Using LDA in Quantum ESPRESSO 7.5, we calculate the minimum direct gap of V2O5 (Pmmn) at several values of the thickness of a film with (100) faces until it reaches 2.52 eV, within 0.01 eV. The calculations use crystal structures that had already been relaxed with another method, r2SCAN. Calculations are available only at 3.5, 5.3, 7.1 and 8.8 Å, so the answer has to be chosen from among these settings.

At 7.1 Å, the first run gives a value of 2.10 eV.

This is too low, and with a single run it is not clear which way to go, so a second run is made at 3.5 Å. It gives 2.52 eV.

This meets the target of 2.52 eV within the tolerance, which ends the search.